The biaxial strain in the (0001) plane is varied until the minimum optical phonon frequency of Pb2SeS (R-3m), calculated with PBEsol in VASP, lies within 0.50 cm⁻¹ of 49.92 cm⁻¹. The choice is limited to 0, +0.5, +1 and +1.5 %, since runs are possible only there.

A first run at 0 % yields 55.03 cm⁻¹. At the first setting, which lies at one end of those available, the value is too high. It follows that the next candidate is +0.5 %. This run gives 54.60 cm⁻¹. The last step went the right way but not far enough, so the next run is at +1 %. It gives 50.01 cm⁻¹. That lies close enough to the target of 49.92 cm⁻¹, and the search stops here.